Target: a Debye temperature of 461.0 K, within 20.0 K, among 12 crystals of space group P1. Candidates are computed in turn with PET-MAD-S 1.6 in UPET 0.3.1. The volume per atom of every candidate is known from earlier calculations and listed below.

```
candidate,volume per atom (Å³)
AlIn5SbAs3N2,23.3
Zn2Si2SbAsP2,21.5
CdCu2GeS4,19.8
Al4B2P5N,15.5
Ba2Se3S,32.7
AlGa2InSb3P,28.2
Al5InSbAs3P2,24.0
Nb2AsP,16.8
Ba2SeS3,30.8
Al2GaAs2P,22.1
Al7GaP4N4,14.8
Al2Ga4As3P3,21.6
```

The choice is guided by earlier results for crystals of space group P1: a larger volume per atom has mostly come with a lower Debye temperature.

Starting with AlGa2InSb3P, the calculated Debye temperature is 256.5 K. To go up, the next choice is Zn2Si2SbAsP2, whose volume per atom of 21.5 Å³ is smaller. It gives 382.8 K. A straight line through the two latest results reaches the target at a volume per atom of about 17.4 Å³. Next is Nb2AsP, the closest left at 16.8 Å³, giving 465.1 K. That matches the target of 461.0 K, so this is the crystal sought, found after three runs.